Search among 13 crystals with the Heusler structure for a lattice parameter a of 6.198 Å (tolerance 0.030 Å). Each candidate run separately, SevenNet-l3i5 in SevenNet. Mean atomic mass is available for every candidate:

| candidate | mean atomic mass (u) |
|---|---|
| TiNbRu2 | 86 |
| CuPd2Sn | 99 |
| CdAg2Ge | 100 |
| FeNi2Si | 50 |
| TiTaRu2 | 108 |
| LaInCu2 | 95 |
| Zn2CuAu | 98 |
| InCuPd2 | 98 |
| Ag2PdSn | 110 |
| LiAg2As | 74 |
| Ni2CuSn | 75 |
| ZnFe2Ru | 70 |
| LiGa2Pt | 85 |

The choice of candidates relies on earlier results for crystals with the Heusler structure, in which a higher mean atomic mass has mostly come with a larger lattice parameter a.

ZnFe2Ru first. Result 5.918 Å. To bring the result up, LiGa2Pt is calculated next, with a higher mean atomic mass of 85 u. It gives 6.179 Å. That meets the target of 6.198 Å, so this crystal is the one looked for. Stopped after two runs.